# Which of the films with (110) faces has the wanted electron affinity

Using PBE in GPAW 26.7.0, candidates from 15 films with (110) faces are calculated one after the other until one has an electron affinity within 0.20 eV of 3.91 eV.

Previous calculations give these mean nearest-neighbour distances for the candidates.

```
candidate	crystal structure	film	mean nearest-neighbour distance (Å)
NbNO(110)	I4_1md	5.6 Å	1.88
SnSiO4(110)	C222_1	15.8 Å	1.70
KCl(110)	CsCl type	13.6 Å	3.29
Al3PN2(110)	Cmc2_1	10.1 Å	1.96
BaTe(110)	rock salt	7.5 Å	3.48
Mg2As2O7(110)	C2/m	15.5 Å	1.78
CsRb2I3(110)	–	10 Å, Rb at the surface	3.91
GeSe2(110)	I-42d	12.8 Å	2.35
MgSnPb4S6(110)	P2/m	3.6 Å	2.61
CdPdO2(110)	Pmna	7.0 Å	2.04
TiPtSi(110)	half-Heusler	10.4 Å	2.49
BP(110)	zinc blende	9.6 Å	1.93
CsI(110)	CsCl type	13.2 Å	3.99
CdTe(110)	zinc blende	9.3 Å	2.80
Cd2As2O7(110)	C2/m	16.7 Å	1.82
```

Within films with (110) faces, earlier results mostly pair a larger mean nearest-neighbour distance with a smaller electron affinity. The selection follows this.

Starting with GeSe2(110), the result is 4.67 eV. Too high. Next is CdTe(110), which has a larger mean nearest-neighbour distance (2.80 Å), giving 3.92 eV. Close enough to 3.91 eV. This crystal is the one, found after two runs.